We search for the biaxial strain in the (001) plane that brings the band gap of NaF (rock salt) to 6.08 eV within 0.01 eV, using PBEsol in Quantum ESPRESSO 7.5. We can run calculations only at -0.5, 0, +0.5 and +1 %.

A first calculation at 0 % returns 6.12 eV. That is too high, and one run does not show which way to go, so the second run uses +0.5 %. It gives 6.08 eV. The result lies within the tolerance, which ends the search after two runs.